Which of 13 crystals of space group P-1 has a volume per atom of 13.67 Å³, within 0.80 Å³? We calculate the volume per atom with PBE in VASP, one candidate at a time.

The mean atomic mass is already known for each candidate. The table lists it.

```
candidate	mean atomic mass (u)
MoTe2	117.05
Al	26.98
HfSi2B2	51.26
SrAlO4	29.77
NaCuH4	15.09
Bi	208.98
B6N	11.27
CuAg4Au7	156.15
CoH4	12.59
Sc4Si	41.58
TiSeF2	41.21
SbP	76.37
Se	78.97
```

In crystals of space group P-1, mean atomic mass and volume per atom mostly rise together: a higher mean atomic mass goes with a larger volume per atom. Earlier results show this, and we use it here.

For Sc4Si, the first candidate, the volume per atom is 21.88 Å³.

Too high. We move to a lower mean atomic mass and pick CoH4, whose mean atomic mass is 12.59 u. This gives 6.26 Å³.

A straight line through the last two results puts the target at a mean atomic mass of about 26.34 u. Of the remaining candidates, Al comes nearest (26.98 u). It gives 16.48 Å³.

Above the target. Next candidate: NaCuH4, with a lower mean atomic mass of 15.09 u. Result: 13.78 Å³.

This is the crystal we wanted. It took four runs.